## Target density of states near the Fermi level within crystals of space group P6/mmm

We want a crystal with a density of states near the Fermi level of 0.42 states/eV per atom, within 0.03 states/eV per atom, from a list of 15 crystals of space group P6/mmm. Method: r2SCAN, program: GPAW 26.7.0, one candidate per run. The structures used here were relaxed with PBE first. Here is the mean atomic mass for every candidate, known before the search:

| candidate | mean atomic mass (u) |
|---|---|
| FeGe | 64.2 |
| Ag2Hg | 138.8 |
| ZnBe5 | 18.4 |
| ZrBe5 | 22.7 |
| Ti | 47.9 |
| ScBe5 | 15.0 |
| NaIn2 | 84.2 |
| HfBe5 | 37.3 |
| CoSi2 | 38.4 |
| PtGe2 | 113.4 |
| ScCo3P2 | 47.3 |
| ScH2Cl | 20.6 |
| InH2Cl | 38.1 |
| YGa2 | 76.1 |
| ScNi5 | 56.4 |

In earlier results for crystals of space group P6/mmm, those with a higher mean atomic mass mostly showed a higher density of states near the Fermi level. So we lean on the mean atomic mass when choosing.

1. The first run is YGa2, giving 0.37 states/eV per atom.
2. Too low, so we chose PtGe2, with a higher mean atomic mass of 113.4 u. It gives 0.70 states/eV per atom.
3. From a straight line through the last two results, we'd want a mean atomic mass near 81.8 u. NaIn2 comes nearest (84.2 u) and gives 0.42 states/eV per atom.

That matches 0.42 states/eV per atom within the tolerance, so this is our crystal.